Calculations with VASP at the PBEsol level are used to find the biaxial strain in the (110) plane at which TiO2 (I4_1/amd) has a basal-plane lattice thermal conductivity at 300 K of 7.21 W/(m K) ± 0.20 W/(m K). Runs exist for 0, +1.5, +3 and +4.5 % only. Other settings are not covered.

The first run, at 0 %, gives 11.62 W/(m K). Result of the first run, at an extreme setting: too high. Settings on one side are therefore excluded, and +1.5 % is run next. It gives 10.19 W/(m K). Fitting a straight line to the last two results puts the target near +4.6 %. The run at +4.5 %, the closest available setting, gives 7.23 W/(m K). With 7.23 W/(m K) at +4.5 %, the target of 7.21 W/(m K) is met after three runs.